We look for the biaxial strain in the (010) plane that gives ScTaO4 (Pc) an in-plane stress of 2.11 GPa, within 0.20 GPa, using SevenNet-0 calculations in SevenNet. Keep in mind that calculations are possible at -2, -1, +1 and +2 % only.

Starting at -1 %, the result is -2.03 GPa. So far the result is too low, and it is known that more stretching needs more tensile stress. The search therefore continues with +1 % and obtains 1.55 GPa.

Since the last step did not go far enough, we continue to +2 % and get 2.50 GPa. Since 2.11 GPa lies between the results for the adjacent settings +1 % and +2 %, and neither is within the tolerance, no available setting fits. The best we can report is +2 %, giving 2.50 GPa. Linear interpolation between the two suggests about +1.6 %.

Below, each run appears in the order it was made.

| strain (%) | in-plane stress (GPa) |
|---|---|
| -1 | -2.03 |
| 1 | 1.55 |
| 2 | 2.50 |